### Finding a target minimum direct gap among crystals with the rock-salt structure

Which of these 9 crystals with the rock-salt structure reaches a minimum direct gap of 2.800 eV, to within 0.300 eV? Candidates were calculated one by one, HSE06@PBE in GPAW. Structures were not relaxed at this level but taken from a PBEsol relaxation. Candidates with their known mean atomic mass:

```json
[
  {"candidate": "CsI", "mean atomic mass (u)": 129.91},
  {"candidate": "CaSe", "mean atomic mass (u)": 59.52},
  {"candidate": "KF", "mean atomic mass (u)": 29.05},
  {"candidate": "LiF", "mean atomic mass (u)": 12.97},
  {"candidate": "GeTe", "mean atomic mass (u)": 100.11},
  {"candidate": "LiI", "mean atomic mass (u)": 66.92},
  {"candidate": "GaN", "mean atomic mass (u)": 41.87},
  {"candidate": "BeS", "mean atomic mass (u)": 20.54},
  {"candidate": "YN", "mean atomic mass (u)": 51.46}
]
```

For crystals with the rock-salt structure, previous results show a trend: higher mean atomic mass, mostly smaller minimum direct gap. The choice of candidates follows it.

1. The first run, for BeS, gives 5.429 eV.
2. Since the value is too high, a higher mean atomic mass is needed. YN, with 51.46 u, gives 1.650 eV.
3. Fitting a line through the last two results gives a mean atomic mass of roughly 42.05 u. Of the remaining crystals, GaN comes closest with 41.87 u, and gives 3.884 eV.

Result after three runs: no hit. Based on the values so far and the search rule, the crystal being sought should have a mean atomic mass between 41.87 u and 51.46 u, but none of the untried candidates falls in that range. Closest was GaN at 3.884 eV.